Task for SnS2 (Fd-3m): tune the strain along [001] under uniaxial stress until the minimum direct gap hits 1.926 eV, within 0.010 eV. All runs use TASK in VASP 6.6.1. The structures come from an earlier relaxation with HSE06, a different method from the one used here. The only settings we can calculate are -3.6, -2.4, -1.2 and 0 %.

The run at 0 % gives 2.182 eV. The first run sits at an end of the available settings and comes out too high. That leaves settings on one side only. Next is -2.4 %, which gives 2.014 eV. The linear estimate from the last two runs points to -3.7 %. We run at -3.6 %, the closest setting we have, and get 1.933 eV. That lies close enough to 1.926 eV, and the search ends after three runs.